This section determines the biaxial strain in the (0001) plane at which WMoTeS3 (P3m1) attains a density of 7.05 g/cm³, within 0.02 g/cm³, using PBE+D3(BJ) calculations carried out in VASP. Calculations are available at 0, +1, +2 and +3 % and at no other settings.

At +2 %, the starting point, the result is 7.15 g/cm³. The value so far is too high. Since stretching a crystal usually lowers its density, the next setting is +3 %, which gives 7.04 g/cm³.

Here the result agrees with the target of 7.05 g/cm³ to within the tolerance, and the search closes after two runs. Exactly 7.05 g/cm³ would, by interpolation, correspond to roughly +2.91 %.